The goal is a band gap of 2.340 eV for LaHfNO2 (I2_12_12_1), give or take 0.008 eV. The question is what strain along [100] under uniaxial stress gets there. We use PBEsol calculations in VASP to find out. Runs were possible at a fixed set of settings only. These were -1, -0.5, 0, +0.5 and +1 %.

The first run is at 0 %. It gives 2.387 eV. That is too high. One run does not show which way to go, so we try +1 %. It gives 2.300 eV. A straight line through the last two runs hits the target at about +0.54 %. The nearest available setting is +0.5 %. It gives 2.345 eV. That is within the tolerance, and the search ends.